We search 14 crystals of space group Cm for a minimum direct gap of 0.73 eV, within 0.10 eV, calculating one candidate at a time with r2SCAN+rVV10 in VASP. The geometries were taken from an earlier relaxation with PBE, a method different from the one used here. Each candidate's mean atomic mass is known already. These values are listed below.

```
candidate	mean atomic mass (u)
Cs4P3Br3	86.4
Al2GaInO6	33.5
Ga2InN3	49.4
GaSb2AsP2	75.0
Cd2TeS	96.1
Sc2AlGaO6	28.3
Rb4P3Br3	67.5
K4P3Br3	48.9
Al8GaInSb10	80.9
Li4SiGeS6	26.7
ScInO3	41.6
AlGaO3	28.9
AlInO3	38.0
ScInSe3	79.3
```

Since earlier results for crystals of space group Cm show that a higher mean atomic mass mostly comes with a smaller minimum direct gap, we choose the next candidate with this in mind.

The first candidate is ScInSe3, whose minimum direct gap comes out at 0.91 eV. The result is too high, so we pick Al8GaInSb10, which has a higher mean atomic mass of 80.9 u. Its calculation gives 1.11 eV. The result for Al8GaInSb10 does not follow the expected trend and lies further from the target. So the mean atomic mass is not all that counts, and the search goes on. Since the result is above the target, we turn to a crystal with a higher mean atomic mass, namely Cs4P3Br3 (86.4 u). It gives 2.32 eV. The result for Cs4P3Br3 moved away from the target, against the rule of thumb, so the mean atomic mass is not all that counts. The search continues nonetheless. Since the result is above the target, we turn to a crystal with a higher mean atomic mass, namely Cd2TeS (96.1 u). It gives 0.81 eV. This crystal satisfies the target of 0.73 eV, which ends the search.